Task: find the share of S replaced by Se at which the lattice parameter c of LiGaS2 (I-42d) reaches 10.863 Å, within 0.030 Å. Calculations use HSE06 in the unnamed code. We can run at 0, 25, 50, 75 and 100 % and at no other setting.

The first run is at 50 %. It gives 10.586 Å. The value is below target. To find the direction, we run at 100 %. Result: 10.871 Å. This is within the tolerance. The search ends after two runs. An exact 10.863 Å would fall near 98.6 %, interpolated between runs.